This search varies the biaxial strain in the (0001) plane for MgI2 (R-3m). The target is a maximum zone-centre phonon frequency without LO shift of 247.35 cm⁻¹, give or take 1.00 cm⁻¹. The calculations use PBE+D3(BJ) in GPAW 26.7.0. The runs are limited to -1.5, 0, +1.5 and +3 %.

A run at 0 % comes first. It gives 266.78 cm⁻¹. Too high so far. To find the direction, we try +1.5 %. The result is 257.03 cm⁻¹.

The last two runs, joined by a straight line, hit the target near +3.0 %. The closest available setting is +3 %, which gives 247.42 cm⁻¹. The tolerance is met, so the search ends. It took three runs in total.